### Locating a prescribed density of states near the Fermi level among crystals of three elements

The aim of this search is to find which of 9 crystals of three elements has a density of states near the Fermi level of 0.36 states/eV per atom, within 0.01 states/eV per atom. The density of states near the Fermi level is calculated for one candidate at a time with PW91 in ABINIT.

Earlier calculations provide the volume per atom for every candidate, as set out in the following table.

| candidate | structure | volume per atom (Å³) |
|---|---|---|
| MoSiC2 | R3m | 11.7 |
| MgCuSb | half-Heusler | 20.3 |
| MgCuBi | half-Heusler | 22.2 |
| WSiC2 | R3m | 11.8 |
| TiWSi2 | P-6m2 | 15.1 |
| LuAuSn | half-Heusler | 24.6 |
| TiMoSi2 | P-6m2 | 15.1 |
| MgCuSn | half-Heusler | 20.2 |
| AlAgTe2 | P-3m1 | 25.4 |

For crystals of three elements, a larger volume per atom has mostly been accompanied by a lower density of states near the Fermi level in earlier results. This relation is used to direct the search.

The first candidate is MoSiC2, whose density of states near the Fermi level comes out as 0.40 states/eV per atom. Since the value exceeds the target, the next candidate was chosen with a larger volume per atom. This is WSiC2, at 11.8 Å³, and the result was 0.39 states/eV per atom. The last result is too high, so a crystal with a larger volume per atom was taken next: TiWSi2, with a volume per atom of 15.1 Å³. It gave 0.46 states/eV per atom. For TiWSi2, the rule of thumb did not hold: the result moved away from the target. Evidently more than the volume per atom is involved, and the search proceeds. Because the result is too high, a candidate with a larger volume per atom followed, namely MgCuSn with 20.2 Å³. The calculated value is 0.35 states/eV per atom. The result matches the target of 0.36 states/eV per atom, so this is the crystal that was looked for.